Goal: a mean nearest-neighbour distance of 1.9186 Å for TaO2F (P4_2/mmc), within 0.0020 Å, by choosing the biaxial strain in the (100) plane. Method: LDA, run in SIESTA 5.4.2. Runs are available only at -2.4, -1.6, -0.8 and 0 %.

The first run, at -1.6 %, gives 1.9079 Å.

At this point the value is too low. A known fact helps here: stretching a crystal usually moves its atoms apart. It points the search toward -0.8 %. The value for -0.8 % is 1.9190 Å. This meets the target within the tolerance. The search took two runs.